### Finding the biaxial strain in the (100) plane that gives TiPdSi2 (P2_1/m) the volume per atom we want

We run SIESTA with LDA on TiPdSi2 (P2_1/m) and change the biaxial strain in the (100) plane until the volume per atom lands on 14.70 Å³, within 0.02 Å³. The settings we can actually compute are -1.2, 0, +1.2 and +2.4 %, and that is the full list.

At 0 %, our first calculation gives 14.40 Å³.

Right now we are too low. Here the physics helps: stretching a crystal usually gives it more volume. That points us to +1.2 %, which gives 14.55 Å³.

If we draw a straight line through the last two points, it reaches the target near +2.4 %. We run the closest available setting, +2.4 %, and get 14.71 Å³.

That is within the tolerance, so we stop here after three runs.